Problem: for AlGa2As3 (I-4m2), which biaxial strain in the (001) plane brings the minimum direct gap to 0.18 eV within 0.02 eV? Each trial is a PBEsol calculation in GPAW. Structures: relaxed with PBE before the calculations reported here. The available settings are limited to 0, +1, +2 and +3 %.

A first run at 0 % yields 0.60 eV. An end setting was used first and its value is too high. Only one side is left to search, and +1 % comes next, with 0.47 eV. A linear estimate gives about +3.2 %. The nearest setting that can be run is +3 %. It gives 0.18 eV. The result meets the target 0.18 eV within the tolerance, so no further run is needed.